The question was which of 13 crystals that contain niobium has a density of 5.799 g/cm³, to within 0.200 g/cm³. I calculated the density for one candidate at a time with PET-MAD-S 1.6 in UPET. The mean atomic mass of every candidate is already known and is listed below.

\begin{tabular}{lr}
\hline
candidate & mean atomic mass (u) \\
\hline
NbCu5 (P6\_322) & 68.4 \\
TiNbSi3Ge (C2) & 49.6 \\
Nb4AsP3 (Cm) & 67.4 \\
Zr2Nb3N5 (R-3m) & 53.1 \\
Li2TaNbO6 (R-3) & 38.4 \\
NbW3 (Cu3Au type) & 161.1 \\
Sr3Nb2O8 (R-3m) & 44.4 \\
Nb2V2CN3 (Cm) & 42.7 \\
LiNbO2 (P6\_3/mmc) & 33.0 \\
Ta2Nb3N5 (R-3m) & 71.1 \\
TiNbN2 (R3m) & 42.2 \\
HfNb3Si3Ge (Pm) & 76.8 \\
TaNb3C4 (C2/m) & 63.5 \\
\hline
\end{tabular}

Past results for crystals that contain niobium show the mean atomic mass and density rising together for the most part, with a higher mean atomic mass generally meaning a higher density. That shaped the order of the search.

The first candidate was Zr2Nb3N5, with a density of 7.781 g/cm³. With the result too high, I turned to LiNbO2, which has a lower mean atomic mass (33.0 u), and obtained 5.725 g/cm³. This crystal fits the target, so no further candidates needed checking.